The question is at which biaxial strain in the (001) plane the mean nearest-neighbour distance of Zr5HfN6 (Cm) reaches 2.219 Å, within 0.002 Å. Calculations with PBEsol in VASP 6.6.1 answer it. Runs are possible only at the following settings: -2.4, -1.6, -0.8 and 0 %.

A first run at 0 % gives 2.263 Å. The current value is too high. It is known that stretching a crystal usually moves its atoms apart. The next setting is chosen on that basis. The run uses −1.6 %. It gives 2.234 Å. The last two results define a straight line. It meets the target near −2.43 %. The next run is at −2.4 %, the nearest available setting, and gives 2.218 Å. This matches the target of 2.219 Å closely enough. The search ends.